We sought the biaxial strain in the (100) plane at which the strain normal to the plane of Si2GeSnC2 (Cm) reaches -0.31 % to within 0.07 %, using PET-OMat-S calculations in UPET. Runs are available at -1.5, -0.75, +0.75 and +1.5 % and at no other settings.

We began at +1.5 %, which yielded -0.62 %. It is known that a crystal that is stretched in a plane usually gets thinner across it. With the current value too low, the search moved to +0.75 %, where the result was -0.33 %. The result is within the tolerance, and no further runs were needed. In total the search took two runs.